# Finding the strain along [010] under uniaxial stress that gives Th2MnN3 (Immm) a target volume per atom

Which strain along [010] under uniaxial stress gives Th2MnN3 (Immm) a volume per atom of 14.52 Å³, to within 0.01 Å³? Runs with CHGNet 0.3.0 in the chgnet package settle the question. Only the settings 0, +1, +2 and +3 % are available for runs.

At 0 %, the first calculation yields 14.46 Å³. The current value is too low. From physics we know that stretching a crystal usually gives it more volume, so +1 % is the sensible next choice. It yields 14.51 Å³. With this result the search is complete.